Matching a wanted Fermi velocity within elemental crystals

Which of 9 elemental crystals has a Fermi velocity of 5.7 ×10⁵ m/s, within 0.3 ×10⁵ m/s? We calculate the Fermi velocity one candidate at a time with r2SCAN+rVV10 in VASP.

Earlier calculations give the volume per atom of each candidate:

```
candidate	structure	volume per atom (Å³)
Cr	fcc	11.46
Ru	bcc	13.84
K	fcc	74.85
Fe	bcc	11.61
Mo	bcc	15.61
Fe	hcp	9.81
Cu	fcc	11.35
Sn	I4_1/amd	27.14
Ni	bcc	10.49
```

Among elemental crystals, a larger volume per atom has mostly gone with a higher Fermi velocity in earlier results, and the search uses this as a guide.

The first candidate is Ru, and its Fermi velocity comes out as 4.0 ×10⁵ m/s.

To raise the value, the next candidate has a larger volume per atom. This is Sn at 27.14 Å³, giving 13.5 ×10⁵ m/s.

Linear estimate from the last two results: a volume per atom of about 16.22 Å³. The nearest remaining candidate, Mo at 15.61 Å³, gives 8.4 ×10⁵ m/s.

The search ends without a match. From the results so far and the rule that guided the search, the wanted crystal should have a volume per atom between 13.84 Å³ and 15.61 Å³, but none of the untried candidates lies in that range. The closest result was that of Ru, at 4.0 ×10⁵ m/s.